## Selecting among crystals that contain scandium a crystal with a chosen effective electron mass

We wish to identify which of 10 crystals that contain scandium comes within 0.04 mₑ of an effective electron mass of 0.32 mₑ. Each candidate is calculated separately in CP2K 2026.2 with PBEsol. The geometry of each crystal was fixed in advance by a relaxation with r2SCAN. We start from earlier calculations, which provide the band gap of each candidate. The following table summarizes them.

```
candidate,band gap (eV)
LaMgScO4 (Aem2),3.345
Sc2O3 (Pbcn),3.529
MgSc2GeO6 (P2_1/c),4.400
Sc2AlBiO6 (R3),2.655
LuScO3 (R-3c),2.883
Sc4InN5 (Immm),0.523
Sc2O3 (P-3m1),3.381
YScB2S6 (R-3),1.578
LaMgScO4 (P4/nmm),2.041
NaScSn2O6 (P4/mmm),1.513
```

To choose among the candidates, we can draw on earlier results for crystals that contain scandium. In these, crystals with a larger band gap mostly have a larger effective electron mass.

1. The first candidate is MgSc2GeO6, with a calculated effective electron mass of 1.62 mₑ.
2. Because this is too high, the next run is for Sc4InN5, a crystal with a smaller band gap (0.523 eV). It yields 0.30 mₑ.

This crystal meets the target within the tolerance, which concludes the search.